**Looking for a target formation energy among crystals that contain cadmium**

Which of these 9 crystals that contain cadmium reaches a formation energy of −1.566 eV/atom (within 0.070 eV/atom)? We check one candidate after another with MACE-MPA-0 calculations in MACE.

Here is the mean nearest-neighbour distance of each candidate, taken from earlier calculations.

| candidate | structure | mean nearest-neighbour distance (Å) |
|---|---|---|
| MgCd3O4 | Pmmm | 2.276 |
| V3Cd8Pd | P4/mmm | 2.958 |
| Mg2CdSb2 | P-3m1 | 2.940 |
| Cd6TeSeS4 | C222 | 2.619 |
| Zn2CdSe2S | Imm2 | 2.439 |
| Hf4ZnCdO10 | Amm2 | 2.043 |
| Ba2CdOsO6 | Fm-3m | 2.192 |
| CdSnTeSe | R3m | 2.988 |
| TiCdTeO2 | P4/mmm | 2.278 |

Earlier results for crystals that contain cadmium show that those with a larger mean nearest-neighbour distance mostly have a higher formation energy. We use that to pick the next candidate. The first candidate, Mg2CdSb2, gives −0.203 eV/atom. That is too high. The next candidate, Zn2CdSe2S, has a smaller mean nearest-neighbour distance (2.439 Å) and gives −0.709 eV/atom. That is too high, so we pick a crystal with a smaller mean nearest-neighbour distance next: Ba2CdOsO6, whose mean nearest-neighbour distance is 2.192 Å. It gives −1.973 eV/atom. A linear estimate from the last two results points to a mean nearest-neighbour distance of roughly 2.272 Å. The closest remaining candidate is MgCd3O4, at 2.276 Å, which gives −1.518 eV/atom. The result falls inside the tolerance, so this crystal is the one we were after.